To find out at which pressure the volume per atom of Al4Te2SeS (P3m1) equals 25.829 Å³ to within 0.200 Å³, a series of r2SCAN+D4 calculations was run in the unnamed code. Only the settings 0, 2, 4 and 8 GPa were available for the runs.

At 0 GPa, the first calculation gives 27.408 Å³. It is known that pressure lowers the volume per atom. As the current value was too high, this pointed towards 2 GPa, and that run returned 25.700 Å³. This meets the target of 25.829 Å³ within the tolerance, which brought the search to an end.